The pressure at which Be2C (antifluorite) reaches a target minimum direct gap

The aim of this experiment is to find the pressure at which Be2C (antifluorite) has a minimum direct gap of 5.26 eV, with a tolerance of 0.01 eV. The runs use HSE06 in VASP. The structures used here had been relaxed beforehand with a different method, PBEsol. Within this protocol, a run can be made at each of 0, 5, 10, 15 and 20 GPa, and at no setting outside this list.

The first run, at 15 GPa, gives 5.30 eV. The value is too high so far. To learn how it responds, the next run is at 20 GPa, giving 5.34 eV. A straight line through the last two runs reaches the target at about 10.0 GPa. The nearest available setting is 10 GPa, which gives 5.26 eV. The deviation from the target is now within the tolerance. The search therefore ends after three runs.

To close the protocol, the runs are listed below in the same order in which they were made.

| pressure (GPa) | minimum direct gap (eV) |
|---|---|
| 15 | 5.30 |
| 20 | 5.34 |
| 10 | 5.26 |